Question: at which biaxial strain in the (001) plane does the density of Co3SnC (Pm-3m) reach 8.66 g/cm³, within 0.03 g/cm³? Answered by calculations with PBE in GPAW 26.7.0. Available settings for the runs: -2.4, -1.2, 0, +1.2 and +2.4 %. No other values can be run.

The first calculation, at 0 %, yields 8.95 g/cm³.

So far the value is too high. The next run uses +2.4 %, chosen because stretching a crystal usually lowers its density. It gives 8.68 g/cm³.

The target was 8.66 g/cm³, and this result is within tolerance. Done.